This protocol describes a search through 13 crystals of space group C2/m for a Fermi velocity of 5.570 ×10⁵ m/s, within 0.300 ×10⁵ m/s. The candidates are calculated one by one with Quantum ESPRESSO at the PBE level. Previous calculations provide the volume per atom of all candidates, and we summarise them in the table that follows.

<table>
<tr><th>candidate</th><th>volume per atom (Å³)</th></tr>
<tr><td>NiCu</td><td>11.312</td></tr>
<tr><td>Ta2H</td><td>12.868</td></tr>
<tr><td>HgPd2Pt</td><td>16.668</td></tr>
<tr><td>NiPd</td><td>13.259</td></tr>
<tr><td>PtIr</td><td>15.027</td></tr>
<tr><td>Al3Ag</td><td>16.941</td></tr>
<tr><td>CoIr2Ru</td><td>13.498</td></tr>
<tr><td>GaAuS2</td><td>18.424</td></tr>
<tr><td>CuRu</td><td>13.040</td></tr>
<tr><td>InSb</td><td>27.686</td></tr>
<tr><td>NiCu2Pt</td><td>12.654</td></tr>
<tr><td>V2H</td><td>9.649</td></tr>
<tr><td>AlAg</td><td>16.961</td></tr>
</table>

For crystals of space group C2/m, earlier results indicate that the Fermi velocity is mostly higher when the volume per atom is larger. The next candidate is chosen with this in mind.

We start with V2H and obtain a Fermi velocity of 3.349 ×10⁵ m/s.

The result is below the target. We therefore choose a candidate with a larger volume per atom, namely Ta2H (12.868 Å³), and obtain 5.367 ×10⁵ m/s.

This crystal is therefore the one we were looking for, and the search ends after two runs.